Search over share of Ge replaced by Si for the target volume per atom of MgCo6Ge6 (P6/mmm)

At which share of Ge replaced by Si does the volume per atom of MgCo6Ge6 (P6/mmm) reach 12.8 Å³, within 0.1 Å³? We answer this with PET-OMat-S calculations in UPET. We can run calculations only at 0, 33.3, 66.7, 83.3 and 100 %.

Starting at 0 %, the calculation gives 13.2 Å³. The first run uses a setting at the end of the available range and gives a value that is too high. Only settings on one side remain, so the next run uses 66.7 %, which gives 12.3 Å³. A straight line through the last two runs reaches the target at about 30 %. The nearest available setting is 33.3 %, which gives 12.8 Å³. This value falls within the tolerance, and the search concludes.